**Searching crystals of space group P4/mmm that contain nickel for a target formation energy**

Search among 14 crystals of space group P4/mmm that contain nickel for a formation energy of -0.449 eV/atom within 0.040 eV/atom, calculating one candidate at a time with PBEsol in the unnamed code. Mean atomic mass, already known, for each candidate:

```
candidate,mean atomic mass (u)
Ti3Ni2Mo,59
MnFeCoNi5,58
Ti4Co5Ni,54
NiAgRu2,92
Al2CoNi,43
Fe2Ni2N,49
Mn2ZnNi,58
Ni8PC,51
Ga2CoNi,64
Al2NiCu,44
CoNiPt6,161
Al4Ni5Cu,46
NiAg2Au4Pt,157
MnAl2Ni,42
```

Among crystals of space group P4/mmm that contain nickel, a higher mean atomic mass has mostly gone with a higher formation energy in earlier results. The choice follows this.

Ni8PC first: 0.332 eV/atom. The result is too high, so MnAl2Ni follows, its mean atomic mass lower at 42 u. Result -0.453 eV/atom. This crystal lies within tolerance of the target, and the search is complete.